For MgSnO2 (Imma) I looked for the pressure that gives a lattice parameter a of 5.47 Å, accepting a deviation of up to 0.01 Å. The calculations were done with PBE+D3(BJ) in VASP. For this check, calculations are possible at 0, 2, 4 and 8 GPa only, and I cannot add intermediate settings.

The first run, at 0 GPa, gives 5.53 Å.

Status: the value is too high. From physics, pressure usually shortens the lattice parameters. I therefore ran 4 GPa next, which returned 5.47 Å.

This value is acceptable, and I stopped the search.